At what thickness of a film with (110) faces does the density of states near the Fermi level of ZnNi (P4/mmm) reach 0.56 states/eV per atom, within 0.01 states/eV per atom? This is determined by calculations with PBE in VASP 6.6.1. The available settings are limited to 3.8, 5.8, 7.7 and 9.6 Å, and no runs can be made at other values.

Starting at 5.8 Å, the result is 0.51 states/eV per atom. As the value is below the target and one run cannot show the direction, the next run is at 7.7 Å. The result is 0.48 states/eV per atom. Going the other way, to 3.8 Å, gives 0.55 states/eV per atom. Since this is within the tolerance, the search is closed, having taken three runs in total.